Using PBEsol+U in VASP, we search for the strain along [0001] under uniaxial stress at which the minimum direct gap of YCuO2 (P6_3/mmc) equals 3.336 eV to within 0.005 eV. Here the choice is limited: a run can be performed at -1.6, -0.8, 0, +0.8 and +1.6 %, and at no other setting.

Starting at 0 %, we obtain 3.397 eV. Since the result is too high and one point does not reveal the direction, we try +1.6 % next and obtain 3.337 eV. The result therefore lies close enough to the target of 3.336 eV, and we stop after two runs.